# Adjusting biaxial strain in the (001) plane to reach a target mean nearest-neighbour distance for GaCuSe2 (I-42d)

Using PET-OMAD-S in UPET 0.3.1, I search for the biaxial strain in the (001) plane that gives GaCuSe2 (I-42d) a mean nearest-neighbour distance of 2.3891 Å, with a tolerance of 0.0010 Å. The workflow only runs at a fixed set of settings, so I can choose among -1.6, -0.8, 0, +0.8 and +1.6 % and no other values.

At 0 %, the first calculation yields 2.3945 Å. So far the result has been too high. Stretching a crystal usually moves its atoms apart, which is why I chose −1.6 % for the next run. The result was 2.3842 Å.

The straight line through the last two results crosses the target at about −0.84 %. At the nearest setting, −0.8 %, I get 2.3892 Å. The value is within the tolerance, which completes the search in three runs.